### Finding the biaxial strain in the (001) plane that gives AlInAs2 (P-4m2) the wanted band gap

Question: at which biaxial strain in the (001) plane does AlInAs2 (P-4m2) reach a band gap of 0.68 eV, to within 0.01 eV? The answer comes from PBEsol calculations run in VASP. We only have calculations at -2.4, -1.2, 0, +1.2 and +2.4 %, so those are the settings to choose from.

A first calculation at 0 % comes out at 0.64 eV. The target is higher than that, but one point isn't enough to know which way to go. A run at +2.4 % gives 0.57 eV. A linear estimate from the last two runs points to about −1.4 %. We use −1.2 %, the closest setting available, and get 0.66 eV. Going by a straight line through the last two runs, the target should be at about −2.0 %. Running at the nearest setting, −2.4 %, gives 0.68 eV. It is within the tolerance, so the search is done after four runs.